Here the strain along [0001] under uniaxial stress is varied until the volume per atom of Ti2Co2SiGe (P-6) comes to 12.86 Å³, allowing 0.01 Å³ either way. Each run is a PBEsol calculation in VASP. Of all the settings one might want, only -1.5, 0, +1.5 and +3 % can actually be computed.

At 0 % the result is 12.91 Å³. So far the result is too high, and because stretching a crystal usually gives it more volume, the search moves to -1.5 %. That run gives 12.86 Å³. That is within tolerance of the target, so the search stops here.